The aim is to find, among 11 crystals of two elements, one with a maximum zone-centre phonon frequency without LO shift of 876.97 cm⁻¹, to within 30.00 cm⁻¹. Candidates are calculated one after another with SevenNet-l3i5+D3(BJ), using SevenNet.

Here are the volumes per atom of all candidates, taken from earlier calculations.

```
candidate,volume per atom (Å³)
S3Cl2 (P2_1/c),22.873
GaSb (wurtzite),28.017
InSe (P6_3/mmc),29.899
TiS3 (P2_1/m),17.639
GeO2 (P3_121),13.763
TiO2 (Pbcn),10.325
WS2 (R3m),17.317
In2O3 (R3m),13.759
WS2 (P6_3/mmc),17.517
KN3 (P4/mmm),17.218
Ge3As4 (I-43d),21.838
```

Among crystals of two elements, a larger volume per atom has mostly gone with a lower maximum zone-centre phonon frequency without LO shift in earlier results. The search uses this to pick candidates. The first candidate is InSe, with a maximum zone-centre phonon frequency without LO shift of 214.81 cm⁻¹. The value falls short, so the next choice is S3Cl2, with a smaller volume per atom of 22.873 Å³. It comes out at 620.14 cm⁻¹. Through the last two results a straight line suggests a volume per atom near 18.421 Å³. TiS3, at 17.639 Å³, is the nearest of the remaining candidates and gives 520.83 cm⁻¹. The result for TiS3 moved away from the target, against the rule of thumb. So volume per atom alone does not settle it, and the search goes on. Since the value lies below the target, we take GeO2, whose volume per atom is smaller at 13.763 Å³. Its result is 879.55 cm⁻¹. So this crystal meets the target 876.97 cm⁻¹, and no further candidates need to be checked.